Which of 12 crystals with the cubic perovskite structure that contain fluorine has a volume per atom of 18.988 Å³, within 0.300 Å³? The volume per atom is calculated for one candidate at a time, with PBE in VASP 6.6.1. Known values of the mean atomic mass for the candidates are given in the following table.

| candidate | mean atomic mass (u) |
|---|---|
| RbHgF3 | 69 |
| NaMnF3 | 27 |
| KCoF3 | 31 |
| KFeF3 | 30 |
| TlSnF3 | 76 |
| RbZnF3 | 42 |
| CsCdF3 | 60 |
| RbNbF3 | 47 |
| CsCaF3 | 46 |
| KNiF3 | 31 |
| CsSrF3 | 56 |
| LiCdF3 | 35 |

In the earlier results for crystals with the cubic perovskite structure that contain fluorine, the volume per atom was mostly larger for crystals whose mean atomic mass is higher. This trend guided the order in which candidates were examined.

First, RbNbF3 is calculated, giving a volume per atom of 16.655 Å³. Since the value is too low, a candidate with a higher mean atomic mass is chosen. CsCdF3 (60 u) gives 18.980 Å³. The target 18.988 Å³ is thereby met, so this crystal was taken as the one looked for.